Which of these 15 films that contain lead has an electron affinity of 3.882 eV, give or take 0.090 eV? We go through them one by one, computing the electron affinity with PBEsol in VASP. Each candidate's band gap is already known from earlier calculations, and the table below lists them:

\begin{tabular}{lrrr}
\hline
candidate & crystal structure & film & band gap (eV) \\
\hline
Pb3Te2Se(10-10) & P-3m1 & 7.8 Å & 0.543 \\
Pb4Te2SeS(010) & C2/m & 8.8 Å & 0.953 \\
SrPbF4(11-20) & R-3m & 8.3 Å & 4.827 \\
CdPbSeS(11-20) & R3m & 6.1 Å & 2.000 \\
Pb4TeSe2S(100) & I4/mmm & 9.2 Å & 0.342 \\
PbSbAsO6(11-20) & P312 & 7.7 Å & 2.505 \\
Pb5TeS4(110) & I4/m & 6.7 Å & 0.793 \\
GePb4Te4Se(11-20) & R3m & 4.4 Å & 0.955 \\
CaPbTe2(11-20) & – & 9 Å, Te at the surface & 1.405 \\
Pb2Bi2Te5(010) & Cm & 12.7 Å & 0.839 \\
SiGe2Pb(11-20) & P3m1 & 4.2 Å & 0.367 \\
Pb5Te3Se2(010) & C2/m & 6.3 Å & 0.986 \\
Li2GePbS4(100) & I-42m & 16.2 Å & 1.906 \\
SrHf2PbO6(100) & I-42m & 8.6 Å & 2.916 \\
PbF2(001) & P4\_12\_12 & 12.1 Å & 4.140 \\
\hline
\end{tabular}

Among earlier results for films that contain lead, those with a larger band gap mostly have a smaller electron affinity, so that is what guides the choice here.

Beginning with Pb5Te3Se2(010), we get an electron affinity of 3.400 eV. Since that is too low, Pb4TeSe2S(100), with a smaller band gap of 0.342 eV, is next. Result: 3.869 eV. With that result, close to 3.882 eV, this crystal is the one the search was looking for.